A target elastic constant C11 among crystals of space group P6_3/mmc

To find which of 14 crystals of space group P6_3/mmc has an elastic constant C11 of 106.17 GPa within 8.00 GPa, we run SevenNet-0 calculations in SevenNet, one candidate at a time. The table below summarizes what earlier calculations give for the volume per atom of each candidate.

```json
[
  {"candidate": "Na2Se", "volume per atom (Å³)": 23.446},
  {"candidate": "ZrW3C2", "volume per atom (Å³)": 13.934},
  {"candidate": "V2Mo", "volume per atom (Å³)": 14.191},
  {"candidate": "Mg4ScAlO7", "volume per atom (Å³)": 11.623},
  {"candidate": "BaGeO3", "volume per atom (Å³)": 14.839},
  {"candidate": "KLiS2", "volume per atom (Å³)": 24.086},
  {"candidate": "Pb3BPO3", "volume per atom (Å³)": 18.599},
  {"candidate": "ScAlCd4O7", "volume per atom (Å³)": 14.375},
  {"candidate": "InTlS2", "volume per atom (Å³)": 24.787},
  {"candidate": "CaAuAs", "volume per atom (Å³)": 23.092},
  {"candidate": "Pd2Si", "volume per atom (Å³)": 14.417},
  {"candidate": "Sr2Ge", "volume per atom (Å³)": 32.727},
  {"candidate": "VMo2N", "volume per atom (Å³)": 12.472},
  {"candidate": "BaTiTe3", "volume per atom (Å³)": 32.084}
]
```

Looking at earlier results for crystals of space group P6_3/mmc, a larger volume per atom usually comes with a lower elastic constant C11. The search makes use of this. We begin with InTlS2, whose elastic constant C11 comes out as 65.59 GPa. Since the result is below the target, the next candidate should have a smaller volume per atom. We pick CaAuAs (23.092 Å³), which gives 105.17 GPa. That settles it: this is the crystal the search set out to find.